## Searching among crystals of four elements for a wanted mean nearest-neighbour distance

There are 11 crystals of four elements to choose from. The target is a mean nearest-neighbour distance of 2.482 Å, with a tolerance of 0.020 Å. The candidates are calculated one after another with r2SCAN in GPAW. The table below shows the known mean atomic mass of each candidate.

| candidate | structure | mean atomic mass (u) |
|---|---|---|
| Zn2AlAgS4 | I-42m | 49.23 |
| CoNi2PdSi8 | Cm | 42.28 |
| YAl2InO6 | R32 | 35.37 |
| Rb2InAgF6 | Fm-3m | 50.76 |
| ZrTi2MoC4 | C2/m | 41.37 |
| AlGaSbP | Pmm2 | 62.36 |
| ZnCd2HgS4 | P3m1 | 77.38 |
| Ni2PdPtGe4 | Pm | 88.68 |
| Zn4TeSeS2 | P3m1 | 66.53 |
| Ba2WMoO6 | Fm-3m | 65.04 |
| SrCaTi2O6 | Imm2 | 31.94 |

The choice of candidate follows earlier results. For crystals of four elements, the mean atomic mass and the mean nearest-neighbour distance mostly rise together.

The first crystal to be calculated is Zn4TeSeS2. It gives 2.388 Å. Since the value is too low, the search moves to a higher mean atomic mass. The next candidate is ZnCd2HgS4, with 77.38 u. It gives 2.466 Å. The target of 2.482 Å is met within the tolerance. The search over crystals took two runs.